Using PET-MAD-S 1.6 in UPET 0.3.1, we work through 10 crystals of space group P4/mmm, one at a time, in search of an elastic constant C13 of 102.27 GPa within 3.00 GPa. Previous calculations already determine the formation energy for every candidate, which the table summarises.

```
candidate	formation energy (eV/atom)
Cs2LiGaI6	-1.2895
BaYSe2F	-2.8963
Al2PN	-0.2819
HgPbS2	-0.3616
VZn2Al	-0.1902
LuAlIn2	-0.3943
Ti3Al2W	-0.2973
TiTaNbAl5	-0.3480
Al5PtW2	-0.1712
NbCu2Ir	-0.0622
```

For crystals of space group P4/mmm, earlier results link a higher formation energy to a mostly higher elastic constant C13, and the search relies on this link.

We begin with Ti3Al2W, which gives 90.78 GPa. The result is too low. A higher formation energy points to NbCu2Ir, with -0.0622 eV/atom, and the calculation gives 137.46 GPa. A linear estimate from the last two results places the target near a formation energy of -0.2394 eV/atom. The nearest remaining candidate is Al2PN (-0.2819 eV/atom), which yields 89.12 GPa. Drawing a straight line through the two latest results, we expect the target at a formation energy of about -0.2221 eV/atom. We take VZn2Al, at -0.1902 eV/atom the closest left, and obtain 77.50 GPa. The result for VZn2Al goes against the rule of thumb and away from the target, showing that the formation energy does not settle the question alone. To bring the result up, we take a crystal with a higher formation energy, namely Al5PtW2 at -0.1712 eV/atom. Its result is 101.71 GPa. Al5PtW2 meets the target with 101.71 GPa, after five runs.